Finding the biaxial strain in the (010) plane that gives Zr2TiN3 (P2_1/m) a chosen mean nearest-neighbour distance

Task: find the biaxial strain in the (010) plane at which Zr2TiN3 (P2_1/m) has a mean nearest-neighbour distance of 2.1981 Å, give or take 0.0010 Å. Each run uses PBEsol in VASP. Only a fixed set of settings is allowed: -2, -1, 0, +1 and +2 %.

Run one, at -2 %, returns 2.1451 Å. The result so far is too low. Physics gives a guide here: stretching a crystal usually moves its atoms apart. Following it, we choose -1 % and obtain 2.1641 Å. From the last two runs, a linear estimate gives roughly +0.8 %. The closest setting we can use is +1 %. There the value is 2.1987 Å. That lies within the tolerance. The search is complete after three runs.